Which of 11 crystals of space group P-62m reaches an elastic constant C13 of 85.48 GPa, within 3.00 GPa? We answer this with PET-OMat-S in UPET, calculating one candidate at a time.

The following table lists the volume per atom for each candidate, taken from earlier calculations.

```
candidate,volume per atom (Å³)
AlRu3W3Si2,14.447
Mn3Co3AsP2,11.912
YAlPt,19.910
Co2NiIrAs2,13.118
Zr6GaTe2,21.956
ThPtPb,24.870
TaC,12.254
Mg10ZnPb,22.604
FeCoP,10.926
Y3VO6,17.288
Mn2NiPdSb2,17.512
```

In earlier results, crystals of space group P-62m whose volume per atom is larger mostly show an elastic constant C13 that is lower. The choice of candidates relies on this.

First, we calculate AlRu3W3Si2 and obtain 185.66 GPa.

Too high, so we choose ThPtPb, whose volume per atom is larger at 24.870 Å³. Its result is 84.14 GPa.

With 84.14 GPa, ThPtPb meets the target of 85.48 GPa. The search takes two runs.